# SiO2 (rutile): finding the biaxial strain in the (001) plane that gives a chosen strain normal to the plane

For SiO2 (rutile), the strain normal to the plane depends on the biaxial strain in the (001) plane. Runs with PET-MAD-S 1.6 in UPET 0.3.1 are used to find where it equals −0.77 %, within 0.09 %. Calculations can be run only at the settings -2, -1, +1 and +2 %.

The search starts at −1 %, where the value is 0.53 %. The value so far is too high. It is known that a crystal that is stretched in a plane usually gets thinner across it. The next setting is therefore +1 %, on the side this points to. It gives −0.50 %. A further step in the same direction is needed. The run at +2 % gives −0.97 %. The search ends without a setting that meets the tolerance. The target of −0.77 % is bracketed by the results for +1 % and +2 %, which are neighbours. Of these, +2 % comes closest, with −0.97 %. Between the two results, a straight line meets the target near +1.6 %.